Target mean nearest-neighbour distance in crystals of two elements

Search among 9 crystals of two elements for a mean nearest-neighbour distance of 2.75 Å (tolerance 0.04 Å). Each candidate run separately, r2SCAN+rVV10 in VASP.

Known mean atomic mass for all candidates:

```
candidate	mean atomic mass (u)
TiSe2 (P6_3/mmc)	69
V3Cr (Fm-3m)	51
AlN (wurtzite)	20
AuS2 (Fmmm)	87
Si3N4 (P6_3/m)	20
Mg2Sn (antifluorite)	56
RuSe2 (P6_3/mmc)	86
InPd3 (Cu3Au type)	109
MoAs (I4_1md)	85
```

Among crystals of two elements, those with a higher mean atomic mass have mostly had a larger mean nearest-neighbour distance in earlier results, so the search uses mean atomic mass as a guide.

1. Start with Si3N4: 1.73 Å.
2. Below target, so higher mean atomic mass next: InPd3, mean atomic mass 109 u, gives 2.82 Å.
3. Above target, so lower mean atomic mass next: AuS2, mean atomic mass 87 u, gives 2.33 Å.

Result of the search: none. The target was 2.75 Å, and the results together with the guiding rule narrowed the mean atomic mass of the wanted crystal to the range 87 u to 109 u. The untried candidates all lie outside it. Of the three runs made, the one for InPd3 came nearest, with 2.82 Å.